The question here is at which biaxial strain in the (001) plane the density of Ba2Mn2BiSb3 (Immm) reaches 6.463 g/cm³, to within 0.020 g/cm³. We answer it with PBE calculations in VASP. The available settings are -3, -1.5, 0, +1.5 and +3 %. Any answer therefore has to be one of these values.

A first run at +1.5 % returns 6.255 g/cm³.

The result so far is too low. Since stretching a crystal usually lowers its density, the next setting should lie on the side that corrects this, so we ran 0 %, which gave 6.355 g/cm³.

A straight line through the last two runs reaches the target at about -1.6 %. The nearest available setting is -1.5 %, which gives 6.464 g/cm³.

This result meets the target within the tolerance, so we stopped the search at this point.